## A worked search: matching a target Debye temperature among crystals that contain indium

Which of 13 crystals that contain indium has a Debye temperature of 95 K, within 20 K? We calculate the Debye temperature with MACE-MPA-0 in MACE 0.3.16, one candidate at a time. Each candidate's mean atomic mass is known in advance and appears in the table.

```
candidate    structure  mean atomic mass (u)
InNi2CuSb         P3m1                 83.50
Sc8AlInN10        P4/m                 32.08
GaInSb2            R3m                107.02
InAsO3             R3m                 47.55
In3Ag2           P-3m1                112.04
GaIn3SbAs2P         Pm                 89.60
ScInN2            Pmm2                 46.95
In4Au           I4_1/a                131.25
ScInO3             R32                 41.55
KInP2O7             C2                 29.81
In2TeSe         P4/mmm                109.05
GaIn3Cu4O8        P2/m                 49.77
AlInAg2O4        P-31m                 52.69
```

When we look at earlier results for crystals that contain indium, a higher mean atomic mass tends to go with a lower Debye temperature. That gives us a sensible way to choose. The first candidate is ScInO3, and its Debye temperature comes out as 507 K. We are above the target, so we go to In2TeSe, whose mean atomic mass of 109.05 u is higher. This gives 172 K. A linear estimate from the last two results suggests a mean atomic mass of about 124.56 u. Among the crystals still left, In4Au is nearest, at 131.25 u. Its result is 114 K. This crystal matches the target closely enough, and the search is complete.